Using VASP 6.6.1 with PBE, we search for the pressure at which the lattice parameter a of SnGeSiC (Pmm2) equals 3.2254 Å, allowing 0.0080 Å. Runs can be performed at 0, 4, 8 and 16 GPa, but not at any intermediate setting.

At 0 GPa, the first result is 3.2679 Å. The value we have is too high, and pressure usually shortens the lattice parameters. This places the next run at 8 GPa, which returns 3.1870 Å. Fitting a straight line to the last two runs gives about 4.2 GPa. Running at 4 GPa, the nearest setting, yields 3.2255 Å. This lies within the tolerance, which completes the search.

The table below lists all runs described above, in the order in which they were made.

| pressure (GPa) | a (Å) |
|---|---|
| 0 | 3.2679 |
| 8 | 3.1870 |
| 4 | 3.2255 |